Among 12 crystals of three elements, we look for one with an effective hole mass of 0.295 mₑ ± 0.060 mₑ. Candidates are calculated one by one with PBEsol in Quantum ESPRESSO 7.5. Earlier calculations give the minimum direct gap of each candidate:

| candidate | minimum direct gap (eV) |
|---|---|
| K4PbTe3 (I4/mcm) | 1.01 |
| Al4SbAs3 (Cm) | 1.04 |
| TiSi5N8 (F-43m) | 3.19 |
| GaIn3P4 (P-43m) | 0.75 |
| HfSi2C3 (P6_3mc) | 0.91 |
| NaInS2 (R-3m) | 1.99 |
| Ca3AsI3 (Pm-3m) | 1.18 |
| NaLi2P (Heusler) | 2.36 |
| CdPb3Se4 (R-3m) | 0.33 |
| HfSnO4 (Cmmm) | 2.31 |
| CaSb2O6 (P-31m) | 3.11 |
| BaLiH3 (cubic perovskite) | 2.40 |

The choice uses a trend from earlier results for crystals of three elements: where the minimum direct gap is larger, the effective hole mass is mostly larger.

The first candidate is K4PbTe3. Its effective hole mass comes out as 0.204 mₑ. To raise the result, the next crystal has a larger minimum direct gap: Al4SbAs3, 1.04 eV, giving 0.222 mₑ. Since the value is too low, the next candidate has a larger minimum direct gap: Ca3AsI3, with 1.18 eV. Result: 0.311 mₑ. With this result the target 0.295 mₑ is met, and this crystal is the answer.